Tuning the in-plane stress of Zn2SnPb (Pm) by biaxial strain in the (001) plane

At which biaxial strain in the (001) plane does the in-plane stress of Zn2SnPb (Pm) come to -0.814 GPa, within 0.200 GPa? We answer this with PBE calculations in SIESTA. Runs are available at -2, -1, +1 and +2 % and at no other setting.

At +1 %, the first calculation yields 0.832 GPa. It is known that more stretching needs more tensile stress. As the present result is too high, the search continues with -1 % and finds -0.868 GPa. The value is close enough to the target, so the search concludes after two runs. Interpolation between the calculated points gives about -0.94 % for exactly -0.814 GPa.